At which biaxial strain in the (001) plane does ThPt2Si2 (P4/nmm) reach a density of 12.86 g/cm³, within 0.01 g/cm³? r2SCAN calculations in the unnamed code answer this. The search is restricted to the settings -3, -2, -1 and 0 %.

Start at 0 %, which gives 12.57 g/cm³.

The value is too low. Since stretching a crystal usually lowers its density, the next setting is -2 %, which gives 12.79 g/cm³.

Drawing a straight line through the last two results gives roughly -2.6 %. The closest setting, -3 %, yields 12.86 g/cm³.

The result is close enough to 12.86 g/cm³, so the search is complete after three runs.